### Finding the strain along [1-100] under uniaxial stress that gives SiGe (P3m1) a chosen mean nearest-neighbour distance

The task here is to find the strain along [1-100] under uniaxial stress that brings the mean nearest-neighbour distance of SiGe (P3m1) to 2.382 Å, with a tolerance of 0.001 Å. The answer comes from calculations with PET-OMat-S+D3(BJ) using UPET. Calculations are available only at the following settings: -1, -0.5, 0, +0.5 and +1 %.

A first run at 0 % yields 2.390 Å.

The value so far is too high. Since stretching a crystal usually moves its atoms apart, the next setting should lie on the side this indicates, so we try -0.5 %. It gives 2.386 Å.

A linear estimate from the last two runs puts the target at about -1.00 %. The nearest setting we can use is -1 %, and it gives 2.381 Å.

So the answer is -1 %, where the value is 2.381 Å. The search needed three runs.

To summarize, the table that follows gives each run in turn, in the order in which they were made.

\begin{tabular}{lr}
\hline
strain (\%) & mean nearest-neighbour distance (Å) \\
\hline
0 & 2.390 \\
-0.5 & 2.386 \\
-1 & 2.381 \\
\hline
\end{tabular}